Screening crystals of space group R-3 for a chosen formation energy

The aim was to find, among 16 crystals of space group R-3, one whose formation energy is −0.6181 eV/atom to within 0.0800 eV/atom. I used PBEsol in GPAW 26.7.0 and calculated one candidate at a time.

The table below lists the mean nearest-neighbour distance of each candidate, taken from earlier calculations.

| candidate | mean nearest-neighbour distance (Å) |
|---|---|
| ZnSnO3 | 2.031 |
| IrRu3Se8 | 2.451 |
| HfCu2WO6 | 1.960 |
| PdPt2Te6 | 2.688 |
| SiSn3O8 | 1.907 |
| TiZnO3 | 1.904 |
| La4Zr2HfO12 | 2.133 |
| Mn3TeO6 | 1.991 |
| In6WO12 | 2.021 |
| MgTiSe3 | 2.560 |
| TaAl10Co | 2.677 |
| ZnSiO3 | 1.823 |
| CaMg3Te8 | 2.829 |
| TiHgB2O6 | 1.538 |
| PdSnBr6 | 2.573 |
| InAgGe2O6 | 2.005 |

For crystals of space group R-3, earlier results indicate that a larger mean nearest-neighbour distance mostly goes with a higher formation energy, and I chose the candidates with this in mind.

For the first candidate, HfCu2WO6, the formation energy is −1.9450 eV/atom.

Since the result is too low, the next candidate has a larger mean nearest-neighbour distance. I chose MgTiSe3 (2.560 Å), which gives −1.0917 eV/atom.

The result lies below the target, so the next candidate was PdPt2Te6, with a larger mean nearest-neighbour distance of 2.688 Å. Its result is −0.4036 eV/atom.

The linear estimate from the last two results is a mean nearest-neighbour distance of about 2.648 Å. Among the remaining crystals, TaAl10Co with 2.677 Å is nearest, and its result is −0.1397 eV/atom.

The result for TaAl10Co moved away from the target, against the rule of thumb, so the mean nearest-neighbour distance is not all that counts. I continue the search. Since the result is too high, the next candidate has a smaller mean nearest-neighbour distance. I chose PdSnBr6 (2.573 Å), which gives −0.5831 eV/atom.

The candidate PdSnBr6 gives −0.5831 eV/atom and meets the target of −0.6181 eV/atom, after five runs.